The task is to find, among 14 crystals of space group Pmn2_1, a crystal whose bulk modulus is 183 GPa within 5 GPa. The calculations use PET-OMat-S in UPET. They are done one candidate at a time.

The following table lists the mean nearest-neighbour distance of the candidates. All values come from earlier calculations.

```
candidate  mean nearest-neighbour distance (Å)
ZrGeO4                                    1.97
Ni2SiGe                                   2.33
CoPdB2                                    1.99
MnFeNi2P2                                 2.22
TiMnSi2                                   2.43
CrCo2ReP2                                 2.23
CoAuSi2                                   2.36
Al2PN                                     2.03
CoPtSiGe                                  2.37
HfMnSi2                                   2.47
TiWN                                      2.08
PdPtSiGe                                  2.49
Al2AsP                                    2.41
NbCo2ReP2                                 2.27
```

We know something from earlier results. In crystals of space group Pmn2_1, the bulk modulus is mostly lower when the mean nearest-neighbour distance is larger. The search uses this.

The search begins with TiMnSi2, which gives 148 GPa.

The last result is too low. So the next candidate has a smaller mean nearest-neighbour distance: Ni2SiGe, at 2.33 Å. It gives 148 GPa.

Below the target, so we move to a smaller mean nearest-neighbour distance. MnFeNi2P2 (2.22 Å) yields 181 GPa.

The target was 183 GPa. This crystal meets it, so the search stops here.